Of 10 crystals that contain potassium, one is sought whose mean nearest-neighbour distance comes to 2.6834 Å, within 0.0300 Å. Each candidate is calculated in turn with PBEsol in VASP. The table lists the known mean atomic mass of every candidate.

| candidate | structure | mean atomic mass (u) |
|---|---|---|
| KAg2Cl3 | Immm | 60 |
| K2Pd3Se4 | Fddd | 79 |
| KScO2 | I4_1/amd | 29 |
| K2NaAlF6 | Fm-3m | 24 |
| KNa3Br2O | Immm | 41 |
| KTiPBr2 | P-6m2 | 56 |
| KYSn2O6 | Amm2 | 46 |
| K3LiI4 | Pm-3m | 79 |
| RbK2Ti3P3Br6 | P-62m | 59 |
| K2PtI4 | P4/mmm | 112 |

The search is guided by a trend seen in earlier results for crystals that contain potassium: where the mean atomic mass is higher, the mean nearest-neighbour distance is mostly larger as well.

The calculation for K2PtI4 comes first and yields 2.8956 Å. The value is too high. With a lower mean atomic mass of 79 u, K2Pd3Se4 is next and gives 2.6719 Å. This crystal meets the target of 2.6834 Å within the tolerance and is the one that was looked for.